This search finds the biaxial strain in the (001) plane for which the volume per atom of MgTi2O5 (Cmcm) equals 11.884 Å³ within 0.030 Å³. Calculations: PBE, Quantum ESPRESSO. The search is limited to -2, -1, 0, +1 and +2 %. Runs at other settings are not possible.

The first run, at -1 %, gives 11.517 Å³. Because stretching a crystal usually gives it more volume, a result that is too low calls for a move toward +1 %. That run gives 11.800 Å³.

The linear estimate is about +1.6 %. We use +2 %, the nearest setting, and obtain 11.952 Å³. Between +1 % and +2 % there is no further setting to try. Their results enclose the target of 11.884 Å³, yet neither meets the tolerance. The best is +2 %, at 11.952 Å³. A linear estimate puts the target at about +1.6 %.